The question here is which of 9 crystals of space group P-42m that contain nitrogen has a band gap of 1.79 eV, within 0.10 eV. The band gap is calculated with LDA in CP2K 2026.2, one candidate at a time. The table below lists the formation energy for each candidate, taken from earlier calculations.

| candidate | formation energy (eV/atom) |
|---|---|
| AlGaB2N4 | -1.13 |
| Al2GaAsN4 | -0.74 |
| Ga2InSbN4 | -0.10 |
| YAl2GaN4 | -1.37 |
| ScGa2InN4 | -0.89 |
| ScAl2GaN4 | -1.51 |
| In4AsPN2 | -0.03 |
| Al2GaInN4 | -1.08 |
| In4AsP2N | -0.10 |

For crystals of space group P-42m that contain nitrogen, earlier results suggest that the formation energy and the band gap mostly move in opposite directions: a higher formation energy tends to mean a smaller band gap. I chose the candidates with this in mind. First came YAl2GaN4. Its band gap came out at 2.00 eV. The value is too high, so the next choice was AlGaB2N4, whose formation energy is higher at -1.13 eV/atom. It came out at 3.37 eV. With AlGaB2N4, the result went the wrong way, which shows that the formation energy doesn't decide everything. I continued the search. Since the result is above the target, I moved to a higher formation energy and took Al2GaAsN4 (-0.74 eV/atom), which gave 0.00 eV. From the two latest results, a straight line suggests a formation energy of roughly -0.95 eV/atom. Among the remaining candidates, ScGa2InN4 is closest with -0.89 eV/atom. Its result was 1.86 eV. Since that is close enough to 1.79 eV, this crystal is the one the search was meant to find, and the search ends after four runs.